# A survey of crystals of space group I4/mcm for a chosen formation energy

Out of 13 crystals of space group I4/mcm, we look for a crystal whose formation energy comes to −0.7578 eV/atom, allowing 0.1000 eV/atom. Its formation energy is computed candidate by candidate with LDA in VASP.

The table below lists, for each candidate, the volume per atom obtained in earlier calculations.

```json
[
  {"candidate": "SrTiO3", "volume per atom (Å³)": 11.49},
  {"candidate": "InSbSe2", "volume per atom (Å³)": 24.87},
  {"candidate": "Hf2Si", "volume per atom (Å³)": 17.75},
  {"candidate": "CaTiO3", "volume per atom (Å³)": 10.77},
  {"candidate": "In2Ag", "volume per atom (Å³)": 21.00},
  {"candidate": "TlSe", "volume per atom (Å³)": 26.33},
  {"candidate": "In2Ni", "volume per atom (Å³)": 17.53},
  {"candidate": "Al2Pt", "volume per atom (Å³)": 15.79},
  {"candidate": "Mg2Ni", "volume per atom (Å³)": 16.09},
  {"candidate": "MgTiO3", "volume per atom (Å³)": 10.06},
  {"candidate": "GaS", "volume per atom (Å³)": 19.25},
  {"candidate": "MgSb2", "volume per atom (Å³)": 24.15},
  {"candidate": "CoSn2", "volume per atom (Å³)": 17.30}
]
```

Earlier results for crystals of space group I4/mcm show that those with a larger volume per atom mostly have a higher formation energy as well. This trend guides the choice of which candidate to try next.

For the first candidate, InSbSe2, the formation energy is found to be −0.0948 eV/atom. Since the value lies above the target, we turn to a crystal with a smaller volume per atom, namely In2Ag with 21.00 Å³, and obtain −0.0569 eV/atom. The calculation for In2Ag goes against the rule of thumb, since the result moved away from the target. Other factors besides the volume per atom matter, but we continue the search. Being above the target, the result points toward a smaller volume per atom, so we calculate Hf2Si (17.75 Å³) and find −0.7927 eV/atom. Because this result meets the target of −0.7578 eV/atom within the tolerance, this crystal is the one the search was after.